Using optB88-vdW in SIESTA 5.4.2, candidates from 8 crystals that contain copper are calculated one after another until one has a Fermi velocity of 11.60 ×10⁵ m/s, within 0.20 ×10⁵ m/s. Structures were relaxed beforehand with PBEsol. The table gives the known mean atomic mass for every candidate.

```
candidate  structure  mean atomic mass (u)
NiCu            R-3m                    61
CoCu2       fluorite                    62
CoNiCu          Imm2                    60
CoNiCu          P3m1                    60
CrCoCu          Imm2                    58
CuAuSn2        P-3m1                   124
Ga2CuIr      Heusler                    99
NiCu         WC type                    61
```

Guide for crystals that contain copper, from earlier results: a higher mean atomic mass mostly comes with a higher Fermi velocity.

First: CrCoCu, with a Fermi velocity of 2.55 ×10⁵ m/s.

Below the target. A higher mean atomic mass is tried with CuAuSn2 (124 u), which gives 11.62 ×10⁵ m/s.

This crystal is the one looked for, found after two runs.